**Finding the strain along [0001] under uniaxial stress that gives CoPd (R-3m) a wanted density**

Question: what strain along [0001] under uniaxial stress gives CoPd (R-3m) a density of 10.729 g/cm³, within 0.009 g/cm³? Runs at several settings with PBEsol in VASP 6.6.1 answer it. The calculations are limited to -1, 0, +1 and +2 %, and no other settings are possible.

Run 1 is at 0 %. It gives 10.782 g/cm³.

The value so far is too high. Since stretching a crystal usually lowers its density, the next setting should lie on the side that corrects this, so the next run uses +2 %. It gives 10.665 g/cm³.

A straight line through the last two runs reaches the target at about +0.9 %. The nearest available setting is +1 %, which gives 10.724 g/cm³.

The result falls within the tolerance. No further runs are needed.

Below is the full list of runs, in the same order as they were made.

```
strain (%)  density (g/cm³)
0                    10.782
2                    10.665
1                    10.724
```